Which of 12 crystals that contain sulfur has a band gap of 0.65 eV, within 0.10 eV? The band gap is calculated with r2SCAN in GPAW 26.7.0, one candidate at a time. In the following table, the formation energy known from earlier calculations is shown for each candidate.

```
candidate            formation energy (eV/atom)
MgCd2Se2S (P3m1)                          −0.95
Li2ScSbS4 (C2/m)                          −1.40
Ga2In6Te7S (Amm2)                         −0.39
NaHSO4 (P2_1/c)                           −1.59
Mg3Zn2Cd3S8 (C2/m)                        −1.06
Mg3CdSeS3 (Amm2)                          −1.41
Pb5Se3S2 (C2/m)                           −0.67
Pb8TeSe6S (P2/m)                          −0.64
Zn3SiGe2C3S3 (P31m)                       −0.14
Nb2Mo2Se5S (Pm)                           −0.82
CuAgHgGeS4 (Ama2)                         −0.25
Mg3HgTe2S2 (P3m1)                         −1.04
```

The choice is guided by earlier results for crystals that contain sulfur, in which the band gap is mostly smaller where the formation energy is higher.

1. The first candidate is Pb8TeSe6S, and its band gap comes out as 0.54 eV.
2. The value falls short of the target. Next, Pb5Se3S2 is chosen for its lower formation energy (−0.67 eV/atom), and 0.62 eV is obtained.

The target, 0.65 eV, is met by this crystal, which is therefore the one sought.